# How to pick, from crystals that contain niobium, a crystal with a given shear modulus

Suppose we need a crystal with a shear modulus of 108 GPa, within 4 GPa, and we have 13 crystals that contain niobium to choose from. The shear modulus is calculated with PET-OMat-S in UPET, one candidate at a time.

For each candidate we also know the formation energy from previous calculations. These values are collected in the following table.

| candidate | formation energy (eV/atom) |
|---|---|
| ScNbGa2 (P4/mmm) | −0.398 |
| TaNb2W5 (I4/mmm) | −0.050 |
| TaNb3C4 (Cmmm) | −0.553 |
| Nb2Cr3Mo (R-3m) | 0.004 |
| ZrHf3Nb2C3N3 (Pm) | −1.278 |
| NbVSi2 (R-3m) | −0.115 |
| Nb4AsP3 (Pmm2) | −0.901 |
| Ta2NbMoP4 (Pm) | −0.753 |
| Ta4Nb3C7 (R-3m) | −0.592 |
| Nb3W5 (R32) | 0.103 |
| NbSnH4 (R-3m) | 0.154 |
| NbMoN2 (P-6) | −0.697 |
| HfNbAl6 (C2/m) | −0.397 |

A helpful pattern comes from earlier results for crystals that contain niobium: when the formation energy is higher, the shear modulus is mostly lower. We use this to decide where to look. We begin with Nb3W5, whose shear modulus comes out as 70 GPa. That falls short of the target, so we move to a lower formation energy and calculate NbVSi2 (−0.115 eV/atom). The result is 49 GPa. Contrary to the rule, NbVSi2 takes us further from the target. Clearly the formation energy alone does not decide the outcome, so we carry on. To bring the value up toward the target, we pick a crystal with a lower formation energy, namely NbMoN2 with −0.697 eV/atom. It yields 110 GPa. Since this result falls within the tolerance, we have found the crystal that matches 108 GPa, after three runs.